# Finding the compressive stress along x at which SnO2 (rutile) reaches a target band gap

In this protocol the compressive stress along x is varied until the band gap of SnO2 (rutile), calculated with r2SCAN in the unnamed plane-wave code, matches 1.83 eV within 0.01 eV. Only the settings -5, 0, 1 and 2 GPa are admissible in the runs, which means that the search proceeds over these values alone.

Starting at 0 GPa, we obtain 1.79 eV.

The first value is below the target, and to learn which direction to take, we perform a second run at -5 GPa, where the result is 1.75 eV.

The previous step led in the wrong direction. We therefore continue at 2 GPa, on the opposite side, where the result is 1.83 eV.

With this value inside the tolerance, the search is complete after three runs.